Among 16 crystals of space group P-4m2 that contain arsenic, we want one whose volume per atom comes to 33.8 Å³, within 0.4 Å³. Calculations run one candidate at a time with PBE+D3(BJ) in CP2K.

For every candidate, the mean atomic mass is known in advance. Here they are:

| candidate | mean atomic mass (u) |
|---|---|
| AlInAs2 | 72.91 |
| In4As3P | 89.38 |
| In4Sb3As | 112.44 |
| AlGa2InAs4 | 72.62 |
| GaInAs2 | 83.60 |
| Al4As3P | 45.46 |
| ZnSnAs2 | 83.48 |
| B2BiAs | 76.38 |
| In2AsN | 79.64 |
| CdSnAs2 | 95.24 |
| AlBAs2 | 46.91 |
| ZnGeAs2 | 71.96 |
| Ga2SbAs | 84.03 |
| InBAs2 | 68.87 |
| Ga4As3P | 66.83 |
| GaAlAs2 | 61.64 |

Earlier results for crystals of space group P-4m2 that contain arsenic show that those with a higher mean atomic mass mostly have a larger volume per atom, which helps choose where to look next.

1. We start with B2BiAs, which gives a volume per atom of 16.9 Å³.
2. Too low a value calls for a higher mean atomic mass. The candidate In4Sb3As, with 112.44 u, is calculated next and gives 33.7 Å³.

So this is the one, and no further candidates need checking.